**Elastic constant C33 of CdAs2 (I4_122) as a function of pressure**

Goal: the pressure where CdAs2 (I4_122)'s elastic constant C33 comes to 111.8 GPa, within 1.0 GPa. Calculations are done with PBEsol in VASP 6.6.1. We can run the calculation at 0, 1.5, 3 and 4.5 GPa only.

At 0 GPa, the first run gives 91.2 GPa. The first value was too low, and it came from an end setting. Only one direction is open. The next run uses 1.5 GPa and gives 101.6 GPa. Draw a straight line through the last two results. It meets the target near 3.0 GPa. So the next run is at 3 GPa, which gives 111.4 GPa. The value lies within the tolerance, so we stop.